In this protocol the strain along [0001] under uniaxial stress is varied until the band gap of ZrSi3GeSnN8 (R3m), calculated with PBE0@PBE in GPAW, matches 2.90 eV within 0.02 eV. The structures used here were not relaxed in the present calculations but had previously been relaxed with r2SCAN. Runs are available at -1.2, 0, +1.2 and +2.4 % and at no other setting.

A first calculation at +1.2 % gives a value of 2.77 eV.

The result lies below the target. One run alone does not reveal the direction in which to move, so we try -1.2 % next and obtain 2.98 eV.

Fitting a straight line to the last two results suggests a setting of about -0.3 %. The run at 0 %, which is closest to this estimate, gives 2.90 eV.

At 0 % the result of 2.90 eV satisfies the target of 2.90 eV, and no further runs are needed. In total, three runs were made.